Which of the point defects in crystals that contain barium meets a set defect formation energy

Target: a defect formation energy of 14.852 eV, within 0.400 eV, from a pool of 10 point defects in crystals that contain barium. Each run covers one candidate, using PBEsol in VASP. Known values of the outward shift of the neighbours, taken from earlier calculations, are given for all candidates in the table.

| candidate | crystal structure | defect | mean outward shift of neighbours (Å) |
|---|---|---|---|
| Ba3ZrSn2O9 | P4/mmm | Zr-on-Ba antisite (site 1 of 2), cell of 30 atoms | -0.1 |
| BaGaCuP2 | I-4m2 | Ga-on-Cu antisite, cell of 25 atoms | 0.0 |
| Ba2LaTlCu2O7 | Pmm2 | O vacancy (site 4 of 4), cell of 25 atoms | 0.1 |
| BaTe2 | I4/mcm | Te vacancy, cell of 23 atoms | -1.3 |
| Ba2TaAlO6 | P4/mmm | Ta vacancy, cell of 39 atoms | 0.2 |
| BaZn2As2 | I4/mmm | As-on-Zn antisite, cell of 25 atoms | 0.1 |
| Ba2SrP2O8 | R-3m | Ba vacancy, cell of 25 atoms | 0.0 |
| Ba2TiMoO6 | P4/mmm | Ti-on-Ba antisite, cell of 30 atoms | 0.0 |
| BaInAuAs2 | P3m1 | Au-on-As antisite (3-fold site), cell of 30 atoms | 0.0 |
| Ba2MgWO6 | Fm-3m | O vacancy, cell of 29 atoms | 0.0 |

The choice is guided by earlier results for point defects in crystals that contain barium: where the outward shift of the neighbours is larger, the defect formation energy is mostly higher as well. Starting from the Zr-on-Ba antisite in Ba3ZrSn2O9, the calculated defect formation energy is 1.913 eV. Since the result falls short, the next pick has a larger outward shift of the neighbours: the Ta vacancy in Ba2TaAlO6 at 0.2 Å, yielding 15.099 eV. After two runs, the Ta vacancy in Ba2TaAlO6 gives 15.099 eV, which meets the target of 14.852 eV.